The task is to find, among 14 films with (11-20) faces, one whose ionisation energy is 6.11 eV to within 0.06 eV. Each candidate is calculated in turn with rev-vdW-DF2 in VASP 6.6.1. Keep in mind that the structures were not relaxed with the same method: the relaxation was done with PBE. For each candidate, the band gap is known from previous calculations. We list these values first.

| candidate | crystal structure | film | band gap (eV) |
|---|---|---|---|
| Zn2SeS(11-20) | R3m | 4.0 Å | 2.468 |
| In2CS(11-20) | R3m | 7.7 Å | 0.507 |
| InAs(11-20) | wurtzite | 8.7 Å | 0.892 |
| Mg2GeSe3(11-20) | P-3m1 | 7.9 Å | 1.206 |
| Cs6IClO2(11-20) | P-6m2 | 16.2 Å | 1.012 |
| SiGe2Sn(11-20) | R3m | 8.3 Å, H-capped | 0.877 |
| CaCuP(11-20) | P6_3/mmc | 4.0 Å | 0.835 |
| Al4BiSbAs2(11-20) | R3m | 10.7 Å | 0.393 |
| ZnCd2Te3(11-20) | P3m1 | 9.2 Å | 1.331 |
| Al5As4P(11-20) | R3m | 8.0 Å | 1.208 |
| CdGe2Te3(11-20) | – | 13 Å, Cd at the surface | 0.420 |
| GeTe(11-20) | – | 13 Å, Ge at the surface | 0.649 |
| CdPbSeS(11-20) | R3m | 10.6 Å | 1.559 |
| TaGaC2(11-20) | R3m | 8.6 Å | 0.518 |

Earlier results for films with (11-20) faces suggest a trend: a larger band gap usually comes with a higher ionisation energy. The choice of candidates follows this trend. The search starts at GeTe(11-20), and the ionisation energy we obtain is 4.96 eV. Too low. We therefore choose ZnCd2Te3(11-20), with a larger band gap of 1.331 eV, and obtain 5.46 eV. Since we are below the target, we move to a larger band gap. The candidate is CdPbSeS(11-20) (1.559 eV), and it gives 5.40 eV. This is a reminder that band gap is only a guide. The result for CdPbSeS(11-20) went the wrong way, and the search goes on. We fell short, so next comes Zn2SeS(11-20), whose band gap of 2.468 eV is larger. Its result is 6.13 eV. This crystal is the one we were looking for, since its result lies within the tolerance of the target.